Objective: an in-plane stress of 2.86 GPa ± 0.60 GPa for TiO2 (I4_1/amd), reached by adjusting the biaxial strain in the (001) plane. Method: r2SCAN+D3(BJ), run in the unnamed code. The available settings are limited to -2, -1, +1 and +2 %, and no runs are possible in between.

Run 1 at +2 %: 6.27 GPa. Status: the value is too high. It is known that more stretching needs more tensile stress. Setting +1 % lies on the side this indicates, and its result is 3.11 GPa. That meets the target of 2.86 GPa within the set tolerance, so no further runs are needed.